The task is to find the biaxial strain in its plane for which the maximum zone-centre phonon frequency without LO shift of Sn2TeS (single layer) equals 282.30 cm⁻¹, allowing 0.60 cm⁻¹. Runs are done with PBE in VASP. We are restricted to 0, +1, +2 and +4 %. Any other setting cannot be run.

At 0 % the result is 270.67 cm⁻¹. A value below the target at the end of the range leaves only one direction open. The run with +2 % comes next and gives 276.24 cm⁻¹. From a linear estimate the target lies at about +4.2 %. The run at +4 %, as near as is available, gives 282.41 cm⁻¹. That meets the target of 282.30 cm⁻¹ within tolerance. No further runs needed.